Goal: find among 13 single layers a crystal whose work function is 4.41 eV, within 0.06 eV. Each candidate was calculated separately with PBEsol in Quantum ESPRESSO.

Each candidate's mean nearest-neighbour distance had been calculated earlier. These values are given below.

```json
[
  {"candidate": "CoI2", "mean nearest-neighbour distance (Å)": 2.61},
  {"candidate": "NbSnS4", "mean nearest-neighbour distance (Å)": 2.49},
  {"candidate": "Ta3Te4S2", "mean nearest-neighbour distance (Å)": 2.59},
  {"candidate": "Zr4Te3SeS4", "mean nearest-neighbour distance (Å)": 2.63},
  {"candidate": "WMoTe2S2", "mean nearest-neighbour distance (Å)": 2.52},
  {"candidate": "AuP", "mean nearest-neighbour distance (Å)": 2.44},
  {"candidate": "Nb2CO2", "mean nearest-neighbour distance (Å)": 2.10},
  {"candidate": "Nb2GeO2", "mean nearest-neighbour distance (Å)": 2.06},
  {"candidate": "NiSBr", "mean nearest-neighbour distance (Å)": 2.27},
  {"candidate": "TaWSe2S2", "mean nearest-neighbour distance (Å)": 2.46},
  {"candidate": "CoRuCl6", "mean nearest-neighbour distance (Å)": 2.24},
  {"candidate": "TaRhSe4", "mean nearest-neighbour distance (Å)": 2.49},
  {"candidate": "ReMoTe4", "mean nearest-neighbour distance (Å)": 2.69}
]
```

For single layers, earlier results indicated that the work function is mostly smaller where the mean nearest-neighbour distance is larger. The choice was guided by this.

The first candidate was WMoTe2S2, and its work function came out as 4.85 eV. Too high. The next candidate, ReMoTe4, had a larger mean nearest-neighbour distance of 2.69 Å and came out at 4.41 eV. ReMoTe4 met the target with 4.41 eV, after two runs.